This section searches 11 elemental crystals for one with a bulk modulus of 25.35 GPa to within 6.00 GPa, calculating the bulk modulus of each candidate in turn with PBE in VASP 6.6.1.

Earlier calculations give the following values of the volume per atom for the candidates.

| candidate | structure | volume per atom (Å³) |
|---|---|---|
| Si | Pm-3m | 16.213 |
| Ti | P6/mmm | 17.061 |
| Sn | Pm-3m | 29.464 |
| V | bcc | 13.477 |
| Ti | fcc | 17.350 |
| Sn | diamond | 36.845 |
| Si | diamond | 20.442 |
| Tl | hcp | 31.507 |
| Zr | hcp | 23.386 |
| Mn | fcc | 10.675 |
| Si | C2/m | 21.227 |

For elemental crystals, earlier results indicate that the bulk modulus is mostly lower when the volume per atom is larger. This is used to select candidates.

First, Ti (P6/mmm) is calculated, giving 112.07 GPa.

The value is above the target. The next candidate, Sn (Pm-3m), has a larger volume per atom (29.464 Å³) and gives 46.69 GPa.

Linear estimate from the last two points: target at a volume per atom of about 33.512 Å³. Closest remaining candidate: Tl, at 31.507 Å³. Result: 26.09 GPa.

This meets the target within the tolerance, and the search among the crystals ends here.